The task is to find which of 10 crystals of space group P3m1 has an elastic constant C13 of 47 GPa, within 3 GPa. The elastic constant C13 is calculated for one candidate at a time, with PET-MAD-S 1.6 in UPET.

For reference, the table lists the volume per atom of each candidate, taken from earlier calculations.

```
candidate	volume per atom (Å³)
BeCd3SeS3	23.336
Ga2In2SbAsP2	25.663
CuAgAuSn	18.089
Zn5HgTe5Se	28.635
CaPb2SbP	31.147
Al2GaBAs4	20.587
Al2SbAs	26.192
TaWMoP3	14.879
MgCd5Se3S3	26.575
K2Cd2SbP	34.804
```

To decide which candidate to try, we rely on earlier results for crystals of space group P3m1, in which those with a larger volume per atom mostly have a lower elastic constant C13.

For the first candidate, Ga2In2SbAsP2, the calculation gives 31 GPa.

As this falls short, the next choice is BeCd3SeS3, whose volume per atom of 23.336 Å³ is smaller, and its result is 45 GPa.

This is the crystal we were looking for, so the search ends here after two runs.